Calculations with PBEsol in VASP are used to find the pressure at which the linear thermal expansion coefficient at 300 K of ZrO2 (P2_1/c) equals 5.60 ×10⁻⁶/K to within 0.02 ×10⁻⁶/K. The available settings are limited to 0, 3, 6 and 12 GPa, and no runs are possible in between.

Starting at 6 GPa, the result is 4.96 ×10⁻⁶/K.

This is too low, and the direction is not yet known. A second run at 0 GPa gives 5.61 ×10⁻⁶/K.

0 GPa gives 5.61 ×10⁻⁶/K, which is within tolerance. The search is complete after two runs.